The target is a volume per atom of 11.356 Å³ for Sc3GaO6 (R3), with a tolerance of 0.020 Å³. We vary the biaxial strain in the (0001) plane and calculate each setting with PBEsol in VASP. Only the settings -2, -1, 0, +1 and +2 % can be computed, and the search is restricted to these values.

The first run, at −2 %, gives 10.874 Å³. The result so far is too low, and stretching a crystal usually gives it more volume. On that basis the search continues with 0 %, which returns 11.105 Å³.

A straight line through the last two runs reaches the target at about +2.2 %. The nearest available setting is +2 %, which gives 11.343 Å³. That is close enough to the target of 11.356 Å³, and the search stops after three runs.